A search among crystals of space group Pm for a wanted value of longitudinal speed of sound

The aim was to find, among 9 crystals of space group Pm, a crystal whose longitudinal speed of sound is 3.35 km/s to within 0.10 km/s. Each candidate was calculated separately using SevenNet-0 in SevenNet 0.13.0. Listed here is the mean nearest-neighbour distance of each candidate, as obtained in earlier calculations.

```
candidate    mean nearest-neighbour distance (Å)
ZrHfTa2O8                                   2.05
Al3GaSbAs2P                                 2.46
Al2GaInO6                                   1.88
NiAg4PdSn2                                  2.83
Ni8Si7Ge                                    2.30
NiPtIr2Ge4                                  2.47
Si3Ge2SnN8                                  1.79
In4Sb2AsP                                   2.68
Zr2HfWSi4                                   2.58
```

Among crystals of space group Pm, a larger mean nearest-neighbour distance has generally gone together with a lower longitudinal speed of sound in earlier results. The selection here is guided accordingly.

The first candidate is Zr2HfWSi4, with a calculated longitudinal speed of sound of 5.28 km/s.

Since the result is above the target, I chose a crystal with a larger mean nearest-neighbour distance, namely NiAg4PdSn2 (2.83 Å), which gave 3.35 km/s.

With this result, the crystal sought has been found, after two runs.